The electron affinity of ZnO (zinc blende) as a function of thickness of a film with (110) faces

This section determines the thickness of a film with (110) faces at which ZnO (zinc blende) attains an electron affinity of 4.508 eV, within 0.010 eV, using HSE06@PBE calculations carried out in GPAW 26.7.0. The crystal structures had been relaxed beforehand with r2SCAN. Calculations are available at 6.4, 8, 9.7 and 11.3 Å and at no other settings.

The first run, at 9.7 Å, gives 4.625 eV. With only one value, and that one above the target, the direction of the next step is not yet known. A run at 8 Å is therefore added, giving 4.512 eV. The target of 4.508 eV is thereby met within the tolerance, after two runs in all.